Finding the biaxial strain in the (001) plane that gives HfSn3O8 (C222) the wanted minimum direct gap

To find at which biaxial strain in the (001) plane the minimum direct gap of HfSn3O8 (C222) comes to 4.53 eV, within 0.01 eV, we ran calculations with mBJ in VASP. All calculations used structures that had been relaxed beforehand with r2SCAN. Only the settings -2.25, -1.5, -0.75 and 0 % can be used for the calculations.

Starting at 0 %, the calculation gives 4.43 eV. The starting setting sat at the edge of what is available, and the value it produced is too low. That leaves only settings on one side. Running -1.5 % next gives 4.53 eV. This is within the tolerance, so the search ends here after two runs.